This section searches 13 crystals that contain barium for one whose formation energy is −1.75 eV/atom, within 0.10 eV/atom. Each candidate is calculated separately with r2SCAN in VASP 6.6.1. The mean nearest-neighbour distance of each candidate, known from earlier calculations, is listed in the following table.

| candidate | mean nearest-neighbour distance (Å) |
|---|---|
| Ba2HfO4 (I4/mmm) | 2.259 |
| Ba3SeS2 (P-3m1) | 3.236 |
| BaSrGe6 (Fm-3m) | 3.214 |
| Ba2CuTe3 (P-6) | 2.802 |
| Ba4Zr5PbO15 (P4/mmm) | 2.269 |
| Ba3Ti2SnO9 (Cmm2) | 2.119 |
| Ba3SbN (P6_3/mmc) | 2.901 |
| Ba2TaRuO6 (Fm-3m) | 2.177 |
| Ba2ScNbSe6 (Fm-3m) | 2.780 |
| BaCd2P2 (P-3m1) | 2.789 |
| Ba3ZrNb2O9 (Cmmm) | 2.221 |
| Ba2LaVCu2O8 (P4/mmm) | 2.088 |
| Ba2NiWO6 (Fm-3m) | 2.137 |

The choice was guided by a trend found in earlier results for crystals that contain barium: where the mean nearest-neighbour distance is larger, the formation energy is mostly higher as well.

Starting with BaCd2P2, the calculated value is −0.74 eV/atom. Since the result is too high, Ba4Zr5PbO15 is chosen next for its smaller mean nearest-neighbour distance of 2.269 Å. Its calculated value is −3.46 eV/atom. The result lies below the target, so Ba2ScNbSe6, whose mean nearest-neighbour distance is larger at 2.780 Å, is calculated next. It yields −1.69 eV/atom. As the result lies within the tolerance, the search ended with this crystal.